Among 12 crystals that contain tin, we seek one whose volume per atom equals 12.1 Å³ within 0.3 Å³, evaluating the candidates one after another with SevenNet-l3i5 in SevenNet.

For each candidate, the mean atomic mass is already available, as shown in the following table.

```
candidate           mean atomic mass (u)
Sr2MnSnO6 (P-3m1)                   44.5
SrAl2SnO6 (R32)                     35.6
MgSi2SnO7 (C2)                      28.3
Sn2CO (R-3m)                        66.4
MgZn2SnO4 (C2/m)                    42.2
GeSn3O8 (Immm)                      46.4
BaCaSn2O6 (P4/mmm)                  51.1
HfRuSn2O6 (P4/mmm)                  61.3
Ga2Pt3Sn2 (Cm)                     137.4
TiSnO2 (P-6)                        49.6
Cs2GeSnI6 (P4/m)                   121.9
Sn2Bi2O7 (Fd-3m)                    69.8
```

Previous results for crystals that contain tin suggest that their volume per atom mostly rises with the mean atomic mass, being larger where the mean atomic mass is higher. This relation guided which candidates were tried. For the first candidate, TiSnO2, the calculation gives 14.6 Å³. To bring the result down, we choose a crystal with a lower mean atomic mass, MgZn2SnO4 at 42.2 u, which gives 12.1 Å³. The search ends with MgZn2SnO4, whose result of 12.1 Å³ meets the target of 12.1 Å³, after two runs.